This brief seeks the biaxial strain in the (0001) plane that brings the mean nearest-neighbour distance of Al3Pd3PtGe (R3) to 2.5511 Å within 0.0006 Å, using PET-OMAD-S in UPET. Only the following settings can be calculated: -0.8, 0, +0.8 and +1.6 %.

The first run, at 0 %, gives 2.5635 Å.

This lies above the target, and one point gives no direction. A second run at +1.6 % returns 2.5513 Å.

That meets the target of 2.5511 Å within the tolerance, and the search stops after two runs.